Among 12 films with (001) faces, the one with a work function of 5.08 eV, within 0.02 eV, is sought. The work function is calculated for one candidate at a time with PBEsol in GPAW 26.7.0. Values of mean nearest-neighbour distance from earlier calculations are given below for all candidates.

```
candidate	crystal structure	film	mean nearest-neighbour distance (Å)
HfSi2(001)	Cmcm	5.5 Å	2.53
WGe2(001)	I4/mmm	16.4 Å	2.67
Co2C(001)	Pnnm	5.7 Å	1.84
MnSi(001)	P2_13	6.7 Å	2.33
TiSi2(001)	–	7 Å, Si at the surface	2.46
MnAs(001)	Pnma	11.9 Å	2.36
Y5Ru2(001)	C2/c	3.6 Å	2.65
InBi(001)	P4/nmm	9.7 Å	3.05
WSiGe(001)	Cmcm	4.6 Å	2.56
Fe7Mo2(001)	–	13 Å, Mo at the surface	2.44
Al2Ga(001)	C2/c	4.6 Å	2.85
LiCdAgSn2(001)	–	10 Å, Cd at the surface	2.77
```

The choice of the next candidate was guided by earlier results for films with (001) faces, according to which the work function mostly falls as the mean nearest-neighbour distance rises.

1. A first calculation is performed for MnAs(001) and yields a work function of 4.75 eV.
2. This result is too low, so a crystal with a smaller mean nearest-neighbour distance is taken next: MnSi(001), with a mean nearest-neighbour distance of 2.33 Å. It gives 4.38 eV.
3. Against the expected tendency, MnSi(001) gives a value further from the target, so the mean nearest-neighbour distance cannot be the sole criterion. Further calculations are performed. Since the value is too low, the search moves to a smaller mean nearest-neighbour distance. For Co2C(001), with 1.84 Å, 5.07 eV is obtained.

This is within the tolerance of the target, 5.08 eV, and this crystal is therefore identified as the one sought. The search ended after three runs.